Which of 11 crystals of space group I-42m reaches a longitudinal speed of sound of 4.763 km/s, within 0.080 km/s, is settled by calculation. With PET-OMAD-S in UPET, the candidates are treated one at a time. For each candidate, the mean nearest-neighbour distance is already known from previous calculations, and the table below gathers them.

| candidate | mean nearest-neighbour distance (Å) |
|---|---|
| Al4SbAs2P | 2.4342 |
| Ga4SbAs3 | 2.4778 |
| HfCu4S4 | 2.2954 |
| AlIn3Sb4 | 2.7285 |
| Al3GaSb4 | 2.6548 |
| In4SbP3 | 2.5799 |
| Rb3VO8 | 1.8225 |
| Cu2HgSiTe4 | 2.5852 |
| In4SbAs2P | 2.6087 |
| Ga4SbAs2P | 2.4208 |
| Al4As3P | 2.4091 |

Among crystals of space group I-42m, a larger mean nearest-neighbour distance has mostly gone together with a lower longitudinal speed of sound in earlier results, and the search makes use of this.

The first candidate is In4SbAs2P, whose longitudinal speed of sound comes out as 3.991 km/s. Since the value is too low, the next candidate is Al4As3P, with a smaller mean nearest-neighbour distance of 2.4091 Å. Its result is 5.963 km/s. The two latest results, taken on a straight line, point to a mean nearest-neighbour distance of roughly 2.5306 Å. We choose In4SbP3, whose mean nearest-neighbour distance of 2.5799 Å is the nearest remaining, and obtain 4.293 km/s. The result lies below the target. We therefore turn to a crystal with a smaller mean nearest-neighbour distance, namely Ga4SbAs2P (2.4208 Å), and obtain 4.700 km/s. Since the result is within the tolerance, the search has found its crystal.